The aim was to find the biaxial strain in the (100) plane at which the strain normal to the plane of Ga2InN3 (Cm) reached -0.73 %, within 0.09 %. This was determined by calculations with PBE in VASP. Only the settings -2, -1, +1 and +2 % were accessible to the calculations.

The initial setting was -2 %, for which 1.04 % was obtained.

The current value was too high, and because a crystal that is stretched in a plane usually gets thinner across it, the search turned to the side this implied. At -1 % the result was 0.51 %.

A linear estimate from the last two runs placed the target near +1.3 %. The run was made at the closest available setting, +1 %, and gave -0.49 %.

Continuing in the same direction, the next calculation was carried out at +2 % and gave -0.96 %.

No available setting met the tolerance. The target, -0.73 %, fell between the results at +1 % and +2 %, and of these +2 % came nearest, giving -0.96 %. Linear interpolation between them suggested a setting of about +1.5 %.